## Pressure as a route to a target density in Ge2SeS (R-3m)

Calculations with PBE in GPAW 26.7.0 are used to find the pressure at which Ge2SeS (R-3m) has a density of 5.358 g/cm³. A deviation of up to 0.030 g/cm³ is accepted. A run can be set up at 0, 2, 4 and 6 GPa, but not at any other setting.

Starting at 0 GPa, the calculation gives 5.012 g/cm³. The current result is too low, and pressure raises the density. The search therefore continues with 2 GPa, which gives 5.167 g/cm³. Drawing a straight line through the last two results puts the target near 4.5 GPa. The next run is at 4 GPa, the nearest setting available, and gives 5.308 g/cm³. That step went the right way, though not far enough. A run at 6 GPa, further in the same direction, gives 5.441 g/cm³. Both 4 GPa and 6 GPa fall outside the tolerance, although the target of 5.358 g/cm³ lies between their results. They are neighbours, so no setting remains between them. The nearest result is that of 4 GPa, 5.308 g/cm³. A straight line through the two results meets the target near 4.8 GPa.